At which pressure does the volume per atom of Sr6TeCN2 (P4/mmm) reach 24.593 Å³, within 0.100 Å³? Calculations with PBEsol in VASP 6.6.1 answer this. Runs are possible only at 0, 1.5, 3 and 6 GPa.

A first run at 0 GPa yields 25.327 Å³. With the value too high, the search moves toward 1.5 GPa because pressure lowers the volume per atom. That run gives 24.592 Å³. This meets the target 24.593 Å³ within the tolerance. The search ends here, after two runs.